Finding the pressure that gives Sc4S3O3 (P2/m) a chosen lattice parameter c

Using PBEsol in the unnamed code, we look for the pressure at which Sc4S3O3 (P2/m) has a lattice parameter c of 7.40 Å, give or take 0.02 Å. In this workflow the setting can take the values 0, 4, 8, 12 and 16 GPa and nothing in between.

The first run, at 0 GPa, gives 7.57 Å. The next run uses 4 GPa. It was chosen because the value so far is too high and because pressure usually shortens the lattice parameters. The result is 7.46 Å.

From a straight line through the last two points, the target should lie near 6.2 GPa. The nearest setting we can use is 8 GPa, and it gives 7.37 Å. Since 4 GPa and 8 GPa are neighbours and their results enclose 7.40 Å without either being within the tolerance, no available setting satisfies the criterion. The closest result, 7.37 Å, comes from 8 GPa. A straight line drawn between the two results meets the target at about 6.7 GPa.